# Share of Pb replaced by Ge required for a given lattice parameter a of BaPb3 (R-3m)

For BaPb3 (R-3m), the share of Pb replaced by Ge is varied until the lattice parameter a equals 7.26 Å within 0.03 Å. Each run uses PET-OMAD-S in UPET. Runs are possible only at the following settings: 0, 22.2, 66.7, 77.8 and 100 %.

A first calculation at 66.7 % gives 6.97 Å. The result falls short of the target, and one run gives no direction. The second run, at 0 %, yields 7.28 Å.

With this result inside the tolerance of the target, the search is complete. By interpolation, the value would equal 7.26 Å exactly at about 4.3 %.